**Finding the right mean nearest-neighbour distance among crystals with the rutile structure**

Our candidates are 13 crystals with the rutile structure. The goal is a mean nearest-neighbour distance of 2.1711 Å, within 0.0200 Å. Each calculation uses PET-OMAD-S in UPET and covers one crystal.

Here is the mean atomic mass of each candidate. These values are already known.

| candidate | mean atomic mass (u) |
|---|---|
| GeS2 | 46 |
| RuSn2 | 113 |
| ZnF2 | 34 |
| VO2 | 28 |
| Na2O | 21 |
| PbO2 | 80 |
| PtO2 | 76 |
| ZrO2 | 41 |
| SiO2 | 20 |
| Zr2N | 65 |
| TiO2 | 27 |
| TeO2 | 53 |
| SnO2 | 50 |

Among crystals with the rutile structure, a higher mean atomic mass mostly goes with a larger mean nearest-neighbour distance, according to earlier results. That helps us pick the next candidate.

We start with RuSn2. The result is 2.5822 Å. This is too high, so we go to a crystal with a lower mean atomic mass. That is Zr2N, with 65 u. Its result is 2.2414 Å. Draw a straight line through the last two results. It reaches the target near a mean atomic mass of 55 u. The closest remaining candidate is TeO2 (53 u), and it gives 2.1799 Å. So the search ends here, after three runs. This is the crystal we wanted.